**The thickness of a hydrogen-capped film with (110) faces at which SiGe (zinc blende) reaches a given ionisation energy**

Let us ask at what thickness of a hydrogen-capped film with (110) faces the ionisation energy of SiGe (zinc blende) equals 4.824 eV, allowing a tolerance of 0.020 eV. The answer comes from calculations with revTPSS, made in VASP. The geometry of each crystal comes from an earlier relaxation with PBE, which is a different method from the one used here. Only a discrete set of settings can be examined here, namely 4, 5.9, 7.9 and 9.9 Å.

The search starts at 4 Å, where the calculation gives 5.104 eV. A value that is too high at the very edge of the range leaves only one side to search. Of the settings on that side, 5.9 Å comes next. It gives 4.815 eV. The result meets the target of 4.824 eV within the tolerance, which ends the search after two runs.